Search for the biaxial strain in the (010) plane that gives CdHg3O4 (Pm) a target maximum zone-centre phonon frequency without LO shift

At which biaxial strain in the (010) plane does the maximum zone-centre phonon frequency without LO shift of CdHg3O4 (Pm) come to 570.2 cm⁻¹, within 2.0 cm⁻¹? Calculations with PET-MAD-S 1.6+D3(BJ), run in UPET, are used to answer this. Calculations are possible at -2, -1, 0, +1 and +2 % and at no other setting.

First, 0 % is tried, giving 586.8 cm⁻¹.

This is too high. With one run, the direction is not yet known, so a second run is made at +1 %, giving 578.4 cm⁻¹.

The last two runs, joined by a straight line, point to about +2.0 %. At +2 %, the nearest available, 570.9 cm⁻¹ is obtained.

The target of 570.2 cm⁻¹ is met within the tolerance. The search is complete after three runs.